For ZnSe (wurtzite), the question is which pressure gives a lattice parameter a of 3.9490 Å within 0.0040 Å. Each run is a Stillinger-Weber calculation in LAMMPS. Calculations are available only at 0, 1, 2, 3 and 4 GPa.

The search begins at 0 GPa with a result of 4.0085 Å.

The current result is too high, and pressure usually shortens the lattice parameters. The search therefore moves to 2 GPa. This gives 3.9678 Å.

Drawing a straight line through the last two runs puts the target near 2.9 GPa. The closest available setting is 3 GPa, which gives 3.9500 Å.

The run at 3 GPa gives 3.9500 Å, which meets the target of 3.9490 Å.